Adjusting the biaxial strain in the (001) plane to set the density of Mg3CdHgSe4S (Pm)

At which biaxial strain in the (001) plane does the density of Mg3CdHgSe4S (Pm) reach 4.27 g/cm³, within 0.01 g/cm³? Calculations with MACE-MPA-0 in MACE answer this. Calculations are available only at the following settings: -1.2, 0, +1.2 and +2.4 %.

At 0 %, the starting point, the result is 4.40 g/cm³. It helps here to recall that stretching a crystal usually lowers its density. The value obtained so far is too high, so the next run uses +1.2 %, on the side this indicates, and yields 4.34 g/cm³. Drawing a straight line through the last two results, we expect the target at about +2.6 %. The closest setting we can use is +2.4 %. It gives 4.27 g/cm³. This is close enough to the target, and no further run is needed.